From a set of 16 crystals that contain zinc, a crystal with a volume per atom of 23.79 Å³, within 0.80 Å³, is to be found. For this, PBEsol calculations in VASP 6.6.1 are carried out on one candidate after another.

The candidates are listed below together with their mean atomic mass, which is known in advance.

```
candidate           mean atomic mass (u)
Sr2ZnPdO4 (P4/mmm)                 51.38
MgZn5Cd2O8 (Pm)                    44.00
MgZn3O4 (Pm-3m)                    35.56
ZnHg3Te2Se2 (Pm)                  135.04
ZnSe (P6_3/mmc)                    72.18
ZnSi2O5 (Cmcm)                     25.19
Zn5HgS6 (Pm)                       59.99
MgZnSe2 (P3m1)                     61.91
ZnSnTe2 (I4/mcm)                  109.82
ZnHg3Te4 (Amm2)                   147.19
Zn4GaCuO6 (P2/m)                   40.90
MgZnAsI (P3m1)                     72.88
Mg3Zn3Cd2S8 (Cmm2)                 46.90
HfZn2SiO6 (P2_1/c)                 43.33
Zn4CdSe5 (R3m)                     76.88
Zn3HgTe2Se2 (Cm)                  101.23
```

For crystals that contain zinc, the volume per atom is mostly larger where the mean atomic mass is higher, according to earlier results. This relation informs the selection.

The first candidate is MgZn3O4, with a calculated volume per atom of 9.67 Å³. This is below the target, so a crystal with a higher mean atomic mass is taken next. The choice is ZnSnTe2, whose mean atomic mass is 109.82 u, and it gives 26.07 Å³. Joining the last two results by a straight line places the target near a mean atomic mass of 99.50 u. Among the candidates left, Zn3HgTe2Se2 (101.23 u) is the closest, and its calculation yields 26.64 Å³. The result for Zn3HgTe2Se2 moved away from the target, contrary to the rule of thumb, which shows that the mean atomic mass is not the only factor. The search continues. Since the value exceeds the target, the next candidate should have a lower mean atomic mass. The calculation for Zn4CdSe5, whose mean atomic mass is 76.88 u, gives 23.50 Å³. This crystal is therefore the one sought, and the search ends here.